Finding the biaxial strain in the (001) plane that gives ScAlGaN3 (I4mm) a wanted mean nearest-neighbour distance

At which biaxial strain in the (001) plane does the mean nearest-neighbour distance of ScAlGaN3 (I4mm) reach 2.037 Å, within 0.001 Å? We answer this with PBEsol calculations in VASP. Only the settings -3, -2, -1 and 0 % are available for runs.

A first run at -3 % gives 2.054 Å.

The first result, taken at an end of the range, was too high. That leaves settings on one side only, so we go on with -1 %, which yields 2.038 Å. The result is within the tolerance, so no more runs are needed. The search took two runs.